**Protocol: selecting one of the crystals that contain carbon by its electron–phonon coupling constant**

Aim: a crystal among 12 crystals that contain carbon with an electron–phonon coupling constant of 0.75, within 0.02. Method: PBEsol in the unnamed plane-wave code, one candidate at a time.

Before starting, I collect the known Drude plasma energy of each candidate from earlier calculations in a table.

| candidate | Drude plasma energy (eV) |
|---|---|
| NbC (rock salt) | 7.574 |
| V2GeC (R3m) | 4.302 |
| NbAlC (R3m) | 3.838 |
| TaNb2CN2 (P3m1) | 3.853 |
| Nb2C (CdI2 type) | 3.191 |
| Ta2NbC3 (P-3m1) | 7.541 |
| TaVMoC2 (R3m) | 5.548 |
| HfMoCN (P3m1) | 3.532 |
| Zr2Nb2CN (P4mm) | 4.313 |
| TiVCN (R3m) | 5.108 |
| Hf2NbC2N (P3m1) | 4.822 |
| Ti2AlC (R3m) | 3.545 |

In earlier results for crystals that contain carbon, the ones with a higher Drude plasma energy have mostly shown a larger electron–phonon coupling constant. This guides which candidate I try next.

My first calculation is for TaNb2CN2. It gives 0.27. Since the result falls short of the target, I choose Ta2NbC3, with a higher Drude plasma energy of 7.541 eV. It yields 0.76. The result is close enough to 0.75, so this crystal is my answer.